The Fermi velocity across crystals of space group Cmmm: locating a target value

Objective: one of 8 crystals of space group Cmmm with a Fermi velocity of 2.8 ×10⁵ m/s, to within 0.2 ×10⁵ m/s. Method: PBE in FLEUR, one candidate per run. Crystal structures were relaxed beforehand with PBEsol. Known values of mean atomic mass for all candidates are as follows.

```
candidate  mean atomic mass (u)
Fe2GeO                     50.1
Ni3Pt                      92.8
Fe2CoPd                    69.3
Fe2CoNi                    57.3
TiCo2Mo                    65.4
Fe2CoPt                    91.4
NbW3                      161.1
TaMo3                     117.2
```

Previous results for crystals of space group Cmmm establish a tendency for the Fermi velocity to be higher where the mean atomic mass is higher. The search makes use of this.

The search starts with Fe2CoPt: 3.1 ×10⁵ m/s.

This is above the target, so the next candidate has a lower mean atomic mass: Fe2CoPd, with a mean atomic mass of 69.3 u. It gives 3.1 ×10⁵ m/s.

Since the result is too high, the next candidate has a lower mean atomic mass. Fe2CoNi, with 57.3 u, gives 2.8 ×10⁵ m/s.

This crystal is therefore identified as the one sought, and no further candidates are examined.